Target: an electron affinity of 4.398 eV for WS2 (single layer), within 0.040 eV. The biaxial strain in its plane is varied, and each run is calculated with LDA in VASP. Only the settings 0, +1.2, +2.4 and +4.8 % are accessible to the calculations.

The run at 0 % comes first and gives 3.925 eV. With the value of the first run too low at the extreme setting, the search can proceed in one direction only. It continues with +2.4 %, giving 4.380 eV. This satisfies the target within tolerance, and the search ends.